## TiRuPb2O6 (Pmm2): mean nearest-neighbour distance against biaxial strain in the (001) plane

Search for the biaxial strain in the (001) plane that brings the mean nearest-neighbour distance of TiRuPb2O6 (Pmm2) to 2.0674 Å, within 0.0002 Å, using PBE calculations in the unnamed plane-wave code. Calculations are limited to the settings -1.6, -0.8, 0, +0.8 and +1.6 %.

Began at −0.8 % and got 2.0631 Å.

The result is too low, and stretching a crystal usually moves its atoms apart. Moved to +0.8 % accordingly, which gives 2.0669 Å.

Moving on in the same direction to +1.6 %, since the last step fell short, gives 2.0675 Å.

Inside the tolerance, so search finished. Total: three runs.

All runs described above are listed below in the order in which they were made.

```
strain (%)	mean nearest-neighbour distance (Å)
-0.8	2.0631
0.8	2.0669
1.6	2.0675
```